### Picking a crystal by its volume per atom among crystals of space group Immm

Which of these 9 crystals of space group Immm has a volume per atom of 29.15 Å³, within 0.70 Å³? We'll check them one by one, using PBE in VASP.

For each candidate we already know the mean atomic mass. Here it is:

| candidate | mean atomic mass (u) |
|---|---|
| Dy12Mn2Co3Pb | 135.8 |
| Pb7Se5S2 | 136.4 |
| Lu3Ga8Co3 | 90.0 |
| SiGeSn2O8 | 38.8 |
| Nb5CrSn5 | 100.9 |
| Cs3BrCl2 | 91.6 |
| MgHfB4 | 41.0 |
| TmV2Fe10 | 63.8 |
| HfFeSi2 | 72.6 |

For crystals of space group Immm, a higher mean atomic mass mostly goes with a larger volume per atom. That is what earlier results show. So it guides our choice. First candidate: HfFeSi2. Result: 13.98 Å³. The value is too low, so we move to a higher mean atomic mass. We take Dy12Mn2Co3Pb (135.8 u) and get 24.59 Å³. That's below the target. We go for a higher mean atomic mass: Pb7Se5S2, with 136.4 u. Result: 29.18 Å³. This crystal fits. The search ends here.